To determine the pressure that gives SiC (wurtzite) a lattice parameter a of 3.05 Å (within 0.01 Å), I performed calculations with PBE in VASP 6.6.1. The available data are limited to the settings 0, 5, 10 and 15 GPa.

At 0 GPa, the starting point, the result is 3.09 Å.

The value so far is too high. Since pressure usually shortens the lattice parameters, I move to 10 GPa, which gives 3.05 Å. This meets the target of 3.05 Å within the tolerance, which concludes the search.